Finding the strain along [001] under uniaxial stress that gives Sc3Al2InN6 (C2) a set density

Question: at which strain along [001] under uniaxial stress does the density of Sc3Al2InN6 (C2) reach 5.035 g/cm³, within 0.004 g/cm³? Answered with PET-OMat-S calculations in UPET 0.3.1. Calculations can be done at -3, -2, -1 and 0 % only.

At 0 % the calculation gives 4.978 g/cm³. The last result is too low, and stretching a crystal usually lowers its density. The next run therefore uses −2 % and gives 5.033 g/cm³. This is within the tolerance, so the search ends.